# Finding the pressure at which PbS (rock salt) attains a chosen lattice parameter a

I sought the pressure at which the lattice parameter a of PbS (rock salt) reaches 5.814 Å within 0.009 Å, using PBE calculations in GPAW. Calculations can be carried out only at the following settings: 0, 1.5, 3 and 6 GPa.

I began at 0 GPa and obtained 6.001 Å. The value obtained so far was too high. Since pressure usually shortens the lattice parameters, I chose 3 GPa as the next setting, which gave 5.899 Å.

A linear estimate from the last two runs places the target near 5.5 GPa. I therefore ran at 6 GPa, the closest setting available, and obtained 5.817 Å. This lies within the tolerance around the target of 5.814 Å, so I ended the search after three runs.

The complete sequence of runs described above is listed in the following table.

| pressure (GPa) | a (Å) |
|---|---|
| 0 | 6.001 |
| 3 | 5.899 |
| 6 | 5.817 |